The aim is to find the biaxial strain in its plane that brings the density of states near the Fermi level of FeBr2 (single layer) to 0.92 states/eV per atom within 0.01 states/eV per atom, using r2SCAN calculations performed in VASP. The available runs are restricted to the settings 0, +1, +2 and +3 %.

A first calculation at 0 % gives 0.87 states/eV per atom. Because the initial run was made at the extreme setting and its value was too low, the search could continue in one direction only. At +1 % the value is 0.92 states/eV per atom. This lies within the tolerance, and the search is complete after two runs.